This search covers 12 crystals that contain antimony. The target is a maximum zone-centre phonon frequency without LO shift of 892.9 cm⁻¹, within 20.0 cm⁻¹. We run PET-MAD-S 1.6+D3(BJ) in UPET for one candidate at a time. We already know the bulk modulus of every candidate from earlier calculations:

| candidate | bulk modulus (GPa) |
|---|---|
| In3SbSe4S2 (Cm) | 31 |
| TaSbO5 (Pm) | 196 |
| BiSb3Te5Se (Cm) | 28 |
| GaIn4Sb4P (Cm) | 49 |
| Sb2Se3 (R-3m) | 38 |
| AlGa3Sb3As (R3m) | 57 |
| In4SbP3 (Amm2) | 60 |
| BiSbBr6 (C2) | 13 |
| Ga3In2Sb5 (I-4m2) | 47 |
| Bi2Sb2Te5Se (R3m) | 31 |
| Li2BiSbO6 (R3) | 130 |
| Ga5Sb2P3 (R3m) | 67 |

Earlier results for crystals that contain antimony show a pattern. Those with a higher bulk modulus mostly have a higher maximum zone-centre phonon frequency without LO shift. This guides our choice.

For GaIn4Sb4P, the first candidate, the maximum zone-centre phonon frequency without LO shift is 300.0 cm⁻¹. This falls short. We try TaSbO5, with a higher bulk modulus of 196 GPa. It gives 894.0 cm⁻¹. This is the crystal we were looking for.